The search covers 11 crystals that contain phosphorus and looks for a volume per atom of 14.408 Å³ within 0.200 Å³. Each candidate is calculated in turn with PBE+D3(BJ) in Quantum ESPRESSO. The mean atomic mass of each candidate is already known:

| candidate | structure | mean atomic mass (u) |
|---|---|---|
| AlGaSbP | P3m1 | 62.4 |
| AlPN2 | P-6m2 | 21.5 |
| Sb2AsPO8 | Pm | 39.8 |
| AlBPN | R3m | 20.7 |
| ZnCdP2O6 | R3 | 33.6 |
| AlB5P6 | P-62m | 22.2 |
| Al2PN | P-4m2 | 24.7 |
| GaB3P2N2 | P2_1/m | 24.0 |
| LiP2HO6 | R32 | 16.6 |
| Al2PN | P3m1 | 24.7 |
| Al2B2AsPN2 | Pmm2 | 26.2 |

In earlier results on crystals that contain phosphorus, mean atomic masses and volumes per atom mostly rise together, a higher mean atomic mass going with a larger volume per atom. The search relies on this.

1. First, LiP2HO6 is calculated. Its volume per atom is 6.801 Å³.
2. Too low. A candidate with a higher mean atomic mass is next, Sb2AsPO8 (39.8 u), which gives 14.232 Å³.

This crystal is the one sought, and the search ends.